### Screening crystals of three elements by longitudinal speed of sound

To find which of 12 crystals of three elements reaches a longitudinal speed of sound of 6.949 km/s within 0.200 km/s, calculations with PET-OMat-S in UPET 0.3.1 are made candidate by candidate.

Earlier calculations provide the mean nearest-neighbour distance for every candidate, as collected in the following table.

| candidate | structure | mean nearest-neighbour distance (Å) |
|---|---|---|
| Al2CuAg2 | R3m | 2.667 |
| Al2InP3 | P3m1 | 2.406 |
| VMoN2 | P312 | 2.109 |
| Si4GeSn | P3m1 | 2.406 |
| TiAl2Co | R3m | 2.580 |
| LiIn2Pd | Heusler | 2.867 |
| TaNbAs2 | Cm | 2.628 |
| Ti2Mo2C3 | R3m | 2.129 |
| In3Ni3Sn2 | Pm | 2.642 |
| SiGe2Pb3 | P3m1 | 2.755 |
| TaSi5C6 | P31m | 1.909 |
| MnFeCo6 | Fm-3m | 2.498 |

Earlier results for crystals of three elements show that those with a larger mean nearest-neighbour distance mostly have a lower longitudinal speed of sound, which guides the choice among these candidates.

The search starts with TaSi5C6, which gives 8.728 km/s. Since the result is too high, the next candidate has a larger mean nearest-neighbour distance. This is Ti2Mo2C3, at 2.129 Å, and it gives 7.082 km/s. Since this is within the tolerance of the target value, this crystal is the one that was looked for, found after two runs.